## Finding the pressure at which Zr3TiS8 (Amm2) reaches a wanted lattice parameter a

We look for the pressure at which Zr3TiS8 (Amm2) has a lattice parameter a of 4.307 Å (to within 0.003 Å), using PBE in GPAW. Runs can be performed at 0, 1.5, 3 and 4.5 GPa, but not at any intermediate setting.

The first calculation, at 1.5 GPa, yields 4.299 Å.

Because pressure usually shortens the lattice parameters, a value that is too low points toward 0 GPa. That run gives 4.313 Å. Between the neighbouring settings 0 GPa and 1.5 GPa the result passes through 4.307 Å, yet neither run falls within the tolerance. Of the two, 0 GPa is closer, giving 4.313 Å. Interpolating linearly, we expect the target at roughly 0.6 GPa.